This search targets a density of states near the Fermi level of 0.412 states/eV per atom (within 0.006 states/eV per atom) for WMoO4 (Cmmm) by varying the thickness of a film with (100) faces. All runs use PBEsol in GPAW 26.7.0. Calculations were feasible at 3.5, 7, 10.5 and 13.9 Å and at no other setting.

The initial run at 13.9 Å gives a value of 0.400 states/eV per atom. I began at an extreme of the setting range and obtained a value below the target. That left settings on one side only, and I continued with 10.5 Å, which yielded 0.416 states/eV per atom. This matches the target of 0.412 states/eV per atom within the tolerance, so I stopped the search after two runs.